Target: a mean nearest-neighbour distance of 2.333 Å for Ni3IrSi8 (R-3m), within 0.001 Å, set by biaxial strain in the (0001) plane. Runs use PET-MAD-S 1.6 in UPET. The choice of setting is restricted to -2.4, -1.2, 0, +1.2 and +2.4 %.

Starting at 0 % gives 2.337 Å. The current value is too high. It is known that stretching a crystal usually moves its atoms apart, so the search moves to -2.4 % and obtains 2.325 Å. By a straight line through the last two results, the target lies at about -0.8 %. Run at the nearest setting, -1.2 %: 2.333 Å. The result is within the tolerance, so the search stops here, after three runs.